At what pressure is the density of Ti2AlAuO6 (P4/mmm) equal to 6.70 g/cm³, within 0.02 g/cm³? HSE06 calculations in the unnamed code give the answer. The search is limited to 0, 3, 6, 9 and 12 GPa, as runs at other settings are not possible.

First run: 0 GPa, result 6.34 g/cm³. The current value is too low. It is known that pressure raises the density. This points to 3 GPa, and the run there gives 6.43 g/cm³. A linear estimate from the last two runs puts the target near 12.0 GPa. The closest setting, 12 GPa, gives 6.69 g/cm³. Close enough to the target. Search finished after three runs.